The question here is at which biaxial strain in the (010) plane the density of ZrTiSi4 (C2/m) reaches 4.51 g/cm³, within 0.01 g/cm³. I answered it with r2SCAN calculations in VASP. Keep in mind that we can run it at -1, -0.5, 0, +0.5 and +1 %, and at no other setting.

At 0 %, the first calculation gave 4.48 g/cm³.

Up to now the value is too low. It is known that stretching a crystal usually lowers its density. Following that, the search moves on to −0.5 %, where the result is 4.51 g/cm³.

That meets the target within the tolerance, so there was no need to go further. In all, the search used two runs.